This section describes a search for the strain along [110] under uniaxial stress that brings the transverse strain of TaNb3B4 (Pm-3m) to -0.38 %, within 0.04 %. All runs use r2SCAN+D3(BJ) in the unnamed plane-wave code. Runs can be carried out at -1.6, -0.8, +0.8 and +1.6 % only.

An initial calculation at -1.6 % yields 0.43 %. At this stage the result is too high. It is known that a crystal that is stretched in one direction usually shrinks across it. The search therefore moves to -0.8 %, where the calculated value is 0.21 %. A linear estimate based on the last two results places the target near +1.35 %. The run is made at the closest available setting, +1.6 %, and yields -0.40 %. This value agrees with the target of -0.38 % within the tolerance, so no further run is required.